At what biaxial strain in the (0001) plane does the band gap of Ga3As2P (P3m1) come to 1.89 eV, within 0.02 eV? Calculations with PBE0@PBE in GPAW 26.7.0 answer this. Before these calculations, all structures were relaxed with PBE. The available settings are limited to 0, +0.5, +1 and +1.5 %.

Our first try is at 0 %, which gives 1.99 eV. The first run already used a setting at one end of the range, and its result came out too high. That leaves only the settings on one side, so the next run uses +0.5 %, which gives 1.90 eV. The result falls within the tolerance, so the search is finished after two runs.